This section finds the biaxial strain in the (001) plane at which the mean nearest-neighbour distance of Li2CN2 (I4/mmm) comes to 1.5554 Å, within 0.0010 Å, using calculations with LDA in VASP 6.6.1. Calculations are available only at -3, -1.5, 0, +1.5 and +3 %.

The search begins at 0 %, which gives 1.5433 Å. So far the value is too low. It is known that stretching a crystal usually moves its atoms apart, and this points to +1.5 % as the next setting. The calculation there gives 1.5494 Å.

On a straight line through the last two runs, the target falls at roughly +3.0 %. The next run is therefore at +3 %, which gives 1.5555 Å. The result is within the tolerance, and with that the search is complete after three runs.